Search among silver-doped crystals for a specified change in volume per atom

The question is which of 10 silver-doped crystals has a change in volume per atom of −0.54 %, within 0.10 %. Candidates were calculated one after another with PBE using VASP.

Values of the distance to the site's neighbours, obtained in earlier calculations, are available for all candidates and are listed below.

| candidate | crystal structure | defect | mean distance to neighbours (Å) |
|---|---|---|---|
| ZnCdSeS | Pmm2 | Ag-doped, cell of 32 atoms | 2.58 |
| Mg2TiO4 | Imma | Ag-doped, cell of 28 atoms | 2.16 |
| RbHfCuN2 | P-4m2 | Ag-doped, cell of 30 atoms | 2.27 |
| Lu2CdS4 | spinel | Ag-doped, cell of 28 atoms | 2.56 |
| Pb5Te4Se | Fmmm | Ag-doped, cell of 30 atoms | 3.15 |
| InHg | R-3m | Ag-doped, cell of 32 atoms | 3.07 |
| SrAuSi3 | I4mm | Ag-doped, cell of 25 atoms | 2.58 |
| Cd2SeSO8 | Pm | Ag-doped, cell of 24 atoms | 2.40 |
| SnPb5Se6 | P2/m | Ag-doped, cell of 24 atoms | 2.95 |
| CdO | zinc blende | Ag-doped, cell of 32 atoms | 2.26 |

In the search, use was made of the tendency, seen in earlier results for silver-doped crystals, of a larger distance to the site's neighbours to go mostly with a smaller change in volume per atom.

The search was begun with Ag-doped SnPb5Se6, for which −3.18 % was obtained. Too low a result led to the choice of a crystal with a smaller distance to the site's neighbours, namely Ag-doped RbHfCuN2 (2.27 Å), which yielded 1.77 %. A crystal with a larger distance to the site's neighbours was needed after this high value, and Ag-doped ZnCdSeS, at 2.58 Å, was calculated, giving −0.72 %. A straight line through the last two results places the target at a distance to the site's neighbours of about 2.56 Å. Of the remaining candidates, Ag-doped Lu2CdS4 comes nearest (2.56 Å), and it gave −0.55 %. The search was accordingly concluded, this crystal being the one that was looked for.